The task is to find the biaxial strain in the (0001) plane at which the volume per atom of NbWS4 (P-6m2) reaches 18.573 Å³, within 0.070 Å³. We answer this with PBE+D3(BJ) calculations in the unnamed plane-wave code. The settings we are able to run are 0, +1.5, +3 and +4.5 %, and no others.

At 0 %, our first calculation gives 18.039 Å³.
The result so far is too low. Since stretching a crystal usually gives it more volume, the next run uses +1.5 %, which gives 18.538 Å³.
That is close enough to 18.573 Å³, and the search ends after two runs.